## Finding the biaxial strain in its plane that gives HfSeS (single layer) a chosen minimum direct gap

The task is to find the biaxial strain in its plane at which HfSeS (single layer) has a minimum direct gap of 2.59 eV, within 0.01 eV, using HSE06@PBE in GPAW. The structures were relaxed beforehand with PBEsol. The choice is limited to -1, -0.5, 0, +0.5 and +1 %, since runs are possible only there.

The first run, at 0 %, gives 2.57 eV.

The value is too low. With one run the direction is unknown, so a second is made at +1 %, giving 2.61 eV.

The last two runs, joined by a straight line, point to about +0.50 %. At +0.5 %, the nearest available setting, the value is 2.59 eV.

This meets the target of 2.59 eV within the tolerance after three runs.